This search targets a band gap of 2.123 eV (within 0.100 eV) among 10 crystals of space group C2/m that contain oxygen. I calculate candidates one by one with LDA in SIESTA 5.4.2.

For each candidate, earlier calculations provide the formation energy, which I list below.

| candidate | formation energy (eV/atom) |
|---|---|
| BaSbO3 | −2.4530 |
| Cr2CuAgO4 | −1.5785 |
| ZnSiO3 | −2.4686 |
| NbAlO4 | −3.2300 |
| ZnGeO3 | −1.8468 |
| Hf2Zn2GeO8 | −2.6996 |
| ScAl2Ag3O6 | −2.4628 |
| ZnSnO3 | −1.8330 |
| TaNO | −2.4180 |
| MgHgPd2O4 | −1.0492 |

In earlier results for crystals of space group C2/m that contain oxygen, candidates with a higher formation energy mostly showed a smaller band gap. I choose the next candidate accordingly.

The first candidate is Hf2Zn2GeO8, for which I obtain 2.694 eV. Since the value is too high, the next candidate should have a higher formation energy. I take TaNO (−2.4180 eV/atom), which yields 2.181 eV. This crystal is the one sought, as its value is close enough to 2.123 eV to meet the tolerance.